## Progress on adjusting biaxial strain in the (0001) plane to bring the strain normal to the plane of GeBi2Te4 (R3m) to a target value

For GeBi2Te4 (R3m), the task is to tune the biaxial strain in the (0001) plane until the strain normal to the plane is 3.617 %, within 0.300 %. Each setting is calculated with rVV10 in the unnamed code. We can run the calculation at -3, -1.5, +1.5 and +3 %, but not at settings between these values.

Our first calculation was done at +1.5 %. It gives −1.612 %. Our current value was too low. Physics helps here: a crystal that is stretched in a plane usually gets thinner across it. That fixes the side of the next setting, −3 %, and the run there gave 3.451 %. This lies close enough to the target value of 3.617 %, so no further runs are needed.